## Selecting from crystals of four elements by minimum direct gap

Among 10 crystals of four elements, we look for a minimum direct gap of 5.0 eV, allowing a tolerance of 0.1 eV. The minimum direct gap is computed with PBE0 in VASP 6.6.1, one candidate at a time. The geometries were taken from a preceding relaxation with PBE+D3(BJ). Each candidate's mean atomic mass is available beforehand and is shown below.

```
candidate    structure  mean atomic mass (u)
TiSn2Se3S3        P3m1                  68.7
Ga4Te2SeS         P3m1                  80.6
InBi3Se3S3         R3m                 107.5
Mg2ZrGeO6         Pmm2                  30.8
Al4Te2SeS         P3m1                  59.3
In4Te2SeS         P3m1                 103.2
YAgI2F2            R3m                  81.4
WMoSe2S2          P3m1                  83.6
BiSb3Te3Se3        R3m                 119.4
GaH4NF4         I4/mcm                  16.4
```

Earlier results for crystals of four elements show a tendency for the minimum direct gap to be smaller when the mean atomic mass is higher. This is used to guide the selection.

The search begins with GaH4NF4. Its minimum direct gap is 8.2 eV.

The value exceeds the target, so we turn to a higher mean atomic mass and calculate Al4Te2SeS (59.3 u), which yields 2.8 eV.

A straight line through the last two results puts the target at a mean atomic mass of about 41.8 u. Of the crystals left, Mg2ZrGeO6 comes nearest, with 30.8 u, and gives 5.1 eV.

This value agrees with the target of 5.0 eV within the tolerance, so this crystal is the one looked for.